We look for the biaxial strain in the (0001) plane at which WMoSe4 (P-6m2) has a volume per atom of 20.5 Å³, within 0.1 Å³, and run PBE+D3(BJ) calculations in GPAW to find it. Runs exist only at the following settings: -1.2, 0, +1.2 and +2.4 %.

We start at 0 % and obtain 19.7 Å³. So far the result is too low. Because stretching a crystal usually gives it more volume, the next run uses +2.4 % and obtains 20.5 Å³. The result is close enough to the target, and no further run is needed.